# Adjusting pressure to set the lattice parameter a of Mo (bcc)

Objective: find the pressure at which the lattice parameter a of Mo (bcc) reaches 3.131 Å within 0.002 Å. Each run is an r2SCAN calculation in GPAW 26.7.0. Runs are available only at the following settings: 0, 3, 6, 9 and 12 GPa.

First run: setting 0 GPa, result 3.155 Å. Because pressure usually shortens the lattice parameters, and the value obtained so far is too high, the search moves to 3 GPa. This run gives 3.143 Å. A straight line through the two most recent results crosses the target at approximately 6.0 GPa. Calculated at 6 GPa: 3.132 Å. The result agrees with the target of 3.131 Å within the tolerance. The search is complete after three runs.

Summary of all runs, in the order carried out:

| pressure (GPa) | a (Å) |
|---|---|
| 0 | 3.155 |
| 3 | 3.143 |
| 6 | 3.132 |